## Finding the biaxial strain in the (001) plane that gives AlF3 (ReO3 type) a chosen volume per atom

The aim here is to find the biaxial strain in the (001) plane at which the volume per atom of AlF3 (ReO3 type) reaches 11.67 Å³, to within 0.04 Å³. This was done with calculations using WC in SIESTA. The calculations were limited to the settings -2, -1, 0, +1 and +2 %. Any answer therefore refers to one of these values rather than to a point in between.

The first run, at +2 %, gives 12.33 Å³.

It is known that stretching a crystal usually gives it more volume. As the result up to this point was too high, this pointed towards 0 %, which gave 11.90 Å³.

The last two runs, joined by a straight line, point to about -1.1 %. At -1 %, the closest setting to that, the value is 11.68 Å³.

This lies close enough to the target of 11.67 Å³, and the search was therefore stopped after three runs.

The table below lists all of the runs described above, in the order in which they were carried out.

| strain (%) | volume per atom (Å³) |
|---|---|
| 2 | 12.33 |
| 0 | 11.90 |
| -1 | 11.68 |